Goal: find one of 8 crystals of space group I-4m2 that contain phosphorus with a minimum direct gap of 0.78 eV, within 0.02 eV. Candidates are calculated one by one with LDA in FLEUR MaX-R8.1. Before these calculations, all structures had been relaxed with PBEsol.

Each candidate's mean atomic mass is already known. It is listed below.

| candidate | mean atomic mass (u) |
|---|---|
| AlIn2P3 | 58 |
| Al2GaP3 | 36 |
| Ga2InP3 | 58 |
| AlIn2AsP2 | 66 |
| GaB2PN2 | 25 |
| AlGa2As2P | 58 |
| AlIn2As2P | 73 |
| Al3Sb2P | 59 |

Earlier results for crystals of space group I-4m2 that contain phosphorus show that those with a higher mean atomic mass mostly have a smaller minimum direct gap. This guides the choice.

We start with AlIn2AsP2. It gives 0.73 eV. The result is below the target. Next is Al3Sb2P, whose mean atomic mass is lower, at 59 u. It gives 0.78 eV. The search is complete. This is the crystal it was looking for.